### Identification of a crystal with a given band gap among crystals that contain antimony

It was to be determined which of 13 crystals that contain antimony has a band gap of 0.57 eV within 0.04 eV. Candidates were calculated one after the other using VASP 6.6.1 at the PBEsol level.

The mean atomic mass, already known for each candidate, is listed in the following table.

| candidate | structure | mean atomic mass (u) |
|---|---|---|
| Al3In2SbAs4 | R3m | 73 |
| Na2NdBiSb | P4/nmm | 104 |
| Al4BSb3As2 | Cm | 63 |
| AlSbO4 | P3_121 | 35 |
| Ba2Ag2BiSb | P-3m1 | 137 |
| In3SbS3 | R3c | 80 |
| Ca2AuSb | Heusler | 100 |
| Mg4Sb2Se | P4/mmm | 60 |
| WMoSbAsP2 | Pm | 90 |
| Li9Bi2Sb | Immm | 50 |
| Cd2Sb2O7 | Fd-3m | 53 |
| AlGa7Sb2N6 | Pm | 53 |
| ZnSiSb2 | R3m | 84 |

For crystals that contain antimony, it was found earlier that the band gap is mostly smaller where the mean atomic mass is higher. This trend is used in selecting candidates. The first candidate was AlSbO4, for which a band gap of 2.64 eV was obtained. Since the last result was too high, a candidate with a higher mean atomic mass was taken. For Na2NdBiSb (104 u), 0.00 eV was obtained. A linear estimate from the last two results indicated a mean atomic mass of about 89 u. The nearest remaining candidate, WMoSbAsP2 (90 u), yielded 0.00 eV. The value falls short of the target. Accordingly, Al3In2SbAs4, whose mean atomic mass is lower at 73 u, was calculated next and yielded 0.28 eV. A result below the target was obtained, so Al4BSb3As2 was selected, having a lower mean atomic mass of 63 u. The calculation gave 0.59 eV. The target of 0.57 eV is thus met within the tolerance, and the search is concluded after five runs.